The share of S replaced by Se is varied for ZrHf3S8 (single layer). The aim is a mean nearest-neighbour distance of 2.5435 Å, with a tolerance of 0.0030 Å. VASP 6.6.1 computes each run with r2SCAN. The search is limited to the settings 0, 12.5, 62.5, 75 and 100 %.

At 12.5 %, the first run yields 2.5503 Å. The result exceeds the target. We need a second point to see the trend. At 75 %, the value is 2.6176 Å. The last step went the wrong way. So the next run is at 0 %, on the other side. It gives 2.5422 Å. This is close enough. The search is complete after three runs. For exactly 2.5435 Å, interpolation gives a setting of about 2.0 %.